# Formation energy across crystals of space group R3: finding a match to the target

The search covers 11 crystals of space group R3, looking for a formation energy of -1.997 eV/atom within 0.090 eV/atom, and each candidate is calculated individually with PBEsol in GPAW 26.7.0. Here are the values of volume per atom for the candidates, all from earlier calculations:

```
candidate  volume per atom (Å³)
TiCo2SnO6                  10.6
Ti3V3GaGe                  14.4
Li2WGeS6                   18.9
CaAlSnBO6                  11.8
MgZnGe2O6                   9.9
ScAl3O6                     9.3
ScAl5N6                    11.0
Si7Sn                      19.3
FeRuBi2O6                  12.1
CaZn5O6                    12.5
Sc2SnPbO6                  12.9
```

Since earlier results for crystals of space group R3 show that a larger volume per atom mostly comes with a higher formation energy, that relation is used to decide which candidate to try. The search begins with ScAl5N6, for which the formation energy is -1.463 eV/atom. As the result lies above the target, the search continues with ScAl3O6, where the volume per atom is smaller at 9.3 Å³, and obtains -3.163 eV/atom. Drawing a straight line through the two most recent results suggests a volume per atom near 10.5 Å³, so the next candidate is TiCo2SnO6, with 10.6 Å³, which yields -1.638 eV/atom. A straight line through the last two results puts the target at a volume per atom of about 10.3 Å³. Of the remaining candidates, MgZnGe2O6 comes closest at 9.9 Å³, and it gives -1.949 eV/atom. That matches the target of -1.997 eV/atom, and the search ends after four runs.